### Search over thickness of a hydrogen-capped film with (110) faces for a wanted electron affinity of SiGe (zinc blende)

The question was at which thickness of a hydrogen-capped film with (110) faces the electron affinity of SiGe (zinc blende) reaches 3.37 eV, within 0.04 eV. It was answered by calculations with HSE06@PBE in GPAW 26.7.0. The calculations were done on structures that had previously been relaxed with r2SCAN. No runs can be made at settings other than 4, 9.9, 15.9 and 21.8 Å.

The first run, at 9.9 Å, gave 3.11 eV. Too low a value was obtained, and one run does not show which way to go. A second run at 15.9 Å gave 3.27 eV.

The direction was right but the step too short, so the search went on to 21.8 Å, which gave 3.38 eV. With this result the target of 3.37 eV is reached within the tolerance, and the search was ended after three runs.